For CoNiIrSi6 (I4mm), the pressure is changed until the mean nearest-neighbour distance comes to 2.3470 Å, within 0.0030 Å. Method: PBE. Program: SIESTA 5.4.2. Runs are available only at 0, 3, 6 and 12 GPa.

Starting at 0 GPa gives 2.3623 Å. The value is too high, and pressure usually brings the atoms closer together. So 3 GPa comes next. It gives 2.3475 Å. This meets the target of 2.3470 Å. No further runs.